Among 10 crystals with the rock-salt structure, one with a maximum zone-centre phonon frequency without LO shift of 241.30 cm⁻¹ within 10.00 cm⁻¹ is sought. The calculations use WC in SIESTA, one candidate at a time. Listed here is volume per atom for the candidates, as found in earlier calculations.

```
candidate	volume per atom (Å³)
SnS	24.132
SnSe	26.982
SnTe	31.763
KCl	30.338
ScSe	20.040
TaSi	16.699
SrS	26.777
PbS	26.148
TaB	11.920
ScN	11.199
```

For crystals with the rock-salt structure, earlier results indicate that maximum zone-centre phonon frequency without LO shift mostly falls where volume per atom is larger. The search uses this to pick candidates.

1. The first candidate is PbS, with a maximum zone-centre phonon frequency without LO shift of 90.58 cm⁻¹.
2. Too low. Next is ScSe, whose volume per atom of 20.040 Å³ is smaller, with a result of 239.42 cm⁻¹.

That matches 241.30 cm⁻¹ closely enough, so the search stops after two runs.